# Setting the minimum direct gap of AlIn3O6 (R3) by variation of biaxial strain in the (10-10) plane

Task: find the biaxial strain in the (10-10) plane at which AlIn3O6 (R3) has a minimum direct gap of 1.76 eV (tolerance 0.01 eV). Calculations are run with PBE in VASP 6.6.1. Runs are possible only at the following settings: -3, -2, -1 and 0 %.

At 0 %, 1.67 eV is obtained.

With the first value too low and the first setting already at the edge of the range, all remaining candidates lie on one side. The run at -2 % followed, giving 1.76 eV.

This meets the target of 1.76 eV within the tolerance. No further runs were made.